The task was to find the share of Hf replaced by Zr that brought the volume per atom of HfO2 (P4_2/nmc) to 11.407 Å³, within 0.020 Å³. Each run was an MS0 calculation done in VASP. We restricted ourselves to 0, 25, 50, 75 and 100 %, because no calculations could be carried out at any other setting.

As a starting point we chose 50 %. The result was 11.197 Å³.
The result was too low. With only one point we could not know which way to go, so a second run at 25 % followed. It gave 11.091 Å³.
A straight line through the last two runs reached the target at about 100 %. The nearest setting available was 100 %, which gave 11.394 Å³.
That was close enough, and the search ended here.